The aim is to find the biaxial strain in the (0001) plane at which Co3RuSi3Ge (R3) has a density of 7.729 g/cm³, within 0.010 g/cm³. Method: PET-OMat-S in UPET. The search is limited to -1.5, -0.75, 0, +0.75 and +1.5 %, as runs at other settings are not possible.

The first run, at 0 %, gives 7.591 g/cm³. The current value is too low. It is known that stretching a crystal usually lowers its density. This points to -1.5 %, and the run there gives 7.732 g/cm³. This is within the tolerance of the target, so the search ends.